The aim of this search is a Debye temperature of 419.33 K within 10.00 K among 11 crystals of three elements. The Debye temperature of each candidate was calculated individually with PET-OMat-S in UPET.

Earlier calculations provide the mean nearest-neighbour distance for each candidate, as listed in the following table.

| candidate | mean nearest-neighbour distance (Å) |
|---|---|
| TlSbTe2 (R-3m) | 3.1990 |
| K6MnCl8 (Fm-3m) | 2.8858 |
| Al2RhMo (P4/mmm) | 2.6627 |
| FeCo2Cu (P4/mmm) | 2.5095 |
| CuAg2Sn (P3m1) | 2.7731 |
| In5As3P2 (Imm2) | 2.6140 |
| ZnIr3N (Pm-3m) | 2.2094 |
| ThAl8Ni4 (I4/mmm) | 2.6071 |
| Hf5SnN6 (C2/m) | 2.2247 |
| Ga3B2P5 (R3m) | 2.1450 |
| LaZrHf2 (Pmm2) | 3.1477 |

I picked the next candidate using a trend seen in earlier results for crystals of three elements, where those with a larger mean nearest-neighbour distance mostly have a lower Debye temperature. The Debye temperature of TlSbTe2, the first candidate, is 139.40 K. Because this is too low, I picked FeCo2Cu next, with a smaller mean nearest-neighbour distance (2.5095 Å). The calculation yields 439.95 K. The last two results, joined by a straight line, point to a mean nearest-neighbour distance of about 2.5568 Å. Among those left, ThAl8Ni4 is closest, at 2.6071 Å. It yields 492.67 K. The result for ThAl8Ni4 moved away from the target, contrary to the rule of thumb, so the mean nearest-neighbour distance is clearly not the only factor. I continued the search from here. Since the result exceeds the target, the next candidate has a larger mean nearest-neighbour distance. I took CuAg2Sn (2.7731 Å) and obtained 132.83 K. A straight line through the last two results puts the target at a mean nearest-neighbour distance of about 2.6409 Å. Of the remaining candidates, Al2RhMo comes nearest (2.6627 Å), and it gives 420.76 K. That is within the tolerance of the target, and I stopped the search at this crystal.